The task is to find, among 13 films with (11-20) faces, one with an ionisation energy of 4.88 eV, give or take 0.08 eV. Each candidate is calculated in turn with PW91 in VASP. These calculations start from structures relaxed with PBEsol.

Previous work has computed the band gap for each candidate. The table collects these values.

| candidate | crystal structure | film | band gap (eV) |
|---|---|---|---|
| ZnCdSeS(11-20) | R3m | 8.1 Å | 1.8 |
| CaIn2P2(11-20) | P6_3/mmc | 8.0 Å | 0.4 |
| AgInTe2(11-20) | R3m | 8.8 Å | 0.2 |
| Ga5Sb2As2P(11-20) | R3m | 8.2 Å | 0.8 |
| GaInAs2(11-20) | R3m | 6.2 Å | 0.3 |
| SnPb4TeSe4(11-20) | R3m | 6.5 Å | 0.4 |
| Zn2HgTe2Se(11-20) | P3m1 | 8.6 Å | 1.3 |
| AlGa4Sb5(11-20) | R3m | 8.7 Å | 0.6 |
| HgZnTe2(11-20) | R3m | 8.9 Å | 1.1 |
| Pb3TeSeS(11-20) | P3m1 | 4.3 Å | 1.5 |
| Na2TaNbO6(11-20) | R-3 | 11.0 Å | 2.8 |
| MgZnTe2(11-20) | R3m | 8.8 Å | 2.1 |
| LiTaO3(11-20) | R3c | 10.3 Å | 3.5 |

The choice of candidates draws on a trend seen in films with (11-20) faces. There, a larger band gap mostly goes with a higher ionisation energy.

The first calculation is for Zn2HgTe2Se(11-20). It yields 5.23 eV.

That is too high, so the next candidate should have a smaller band gap. The choice is Ga5Sb2As2P(11-20), whose band gap is 0.8 eV. It gives 4.83 eV.

This crystal matches 4.88 eV closely enough. The search is over.